# Finding the pressure for a target bulk modulus in ZnCu (CsCl type)

For ZnCu (CsCl type), the bulk modulus depends on the pressure. This search finds the pressure that gives a bulk modulus of 161.3 GPa, within 2.0 GPa. The calculations are done with PBEsol in VASP. The available settings are limited to 0, 2.5, 5 and 10 GPa.

At 0 GPa, the first run gives 136.6 GPa. The first run used the setting at one end of the range, and its value is too low. Only settings on one side of it remain. The next run uses 5 GPa. It gives 160.5 GPa. The result is close enough to the target. The search finishes after two runs.